Work function among films that contain nickel

To find which of 13 films that contain nickel came to a work function of 3.510 eV, within 0.030 eV, candidates were calculated singly in GPAW 26.7.0 with PBE.

Below, each candidate is listed with its mean nearest-neighbour distance, taken from earlier calculations.

<table>
<tr><th>candidate</th><th>crystal structure</th><th>film</th><th>mean nearest-neighbour distance (Å)</th></tr>
<tr><td>Ni2SiGe(100)</td><td>P2_1</td><td>4.7 Å</td><td>2.351</td></tr>
<tr><td>ZrNi(001)</td><td>–</td><td>8 Å, Ni at the surface</td><td>2.573</td></tr>
<tr><td>SrNi2As2(101)</td><td>I4/mmm</td><td>11.6 Å</td><td>2.492</td></tr>
<tr><td>Al3NiRu(110)</td><td>I4mm</td><td>8.7 Å</td><td>2.488</td></tr>
<tr><td>Ni2Ge3(10-10)</td><td>P-3m1</td><td>7.0 Å</td><td>2.344</td></tr>
<tr><td>Fe2Ni(10-10)</td><td>–</td><td>10 Å, Fe at the surface</td><td>2.399</td></tr>
<tr><td>VNiSi(110)</td><td>half-Heusler</td><td>3.9 Å</td><td>2.275</td></tr>
<tr><td>CoNiSi4(11-20)</td><td>R-3m</td><td>3.8 Å</td><td>2.304</td></tr>
<tr><td>Zr2Ni(101)</td><td>I4/mcm</td><td>8.2 Å</td><td>2.618</td></tr>
<tr><td>NiCu5(110)</td><td>C2/m</td><td>9.8 Å</td><td>2.496</td></tr>
<tr><td>ZnNi(110)</td><td>P4/mmm</td><td>3.8 Å</td><td>2.450</td></tr>
<tr><td>Ni2WMo2(100)</td><td>C2/m</td><td>15.9 Å</td><td>2.575</td></tr>
<tr><td>NiPtSi2(100)</td><td>Pmn2_1</td><td>3.5 Å</td><td>2.252</td></tr>
</table>

The choice of candidates followed earlier results for films that contain nickel, in which a larger mean nearest-neighbour distance mostly came with a smaller work function.

The calculation for ZrNi(001), the starting candidate, gave 3.896 eV.

A candidate with a larger mean nearest-neighbour distance was needed because the result was too high. Zr2Ni(101), with 2.618 Å, gave 3.514 eV.

The search ended here, since this was the crystal that had been sought.